**Search over pressure for the target mean nearest-neighbour distance of In5CuAgSn (P4mm)**

Runs with SevenNet-0 in SevenNet determine at which pressure the mean nearest-neighbour distance of In5CuAgSn (P4mm) equals 3.0265 Å, within 0.0010 Å. Our setup supports runs at 0, 0.5, 1 and 1.5 GPa only.

Starting at 0 GPa, the calculation gives 3.0412 Å.

The value so far is too high. Since pressure usually brings the atoms closer together, the search moves to 0.5 GPa, which gives 3.0336 Å.

A straight line through the last two runs reaches the target at about 0.97 GPa. The nearest available setting is 1 GPa, which gives 3.0263 Å.

The target of 3.0265 Å is met within the tolerance, so no further run is needed.

The runs described above appear below in the order in which they were carried out.

```json
[
  {"pressure (GPa)": 0, "mean nearest-neighbour distance (Å)": 3.0412},
  {"pressure (GPa)": 0.5, "mean nearest-neighbour distance (Å)": 3.0336},
  {"pressure (GPa)": 1, "mean nearest-neighbour distance (Å)": 3.0263}
]
```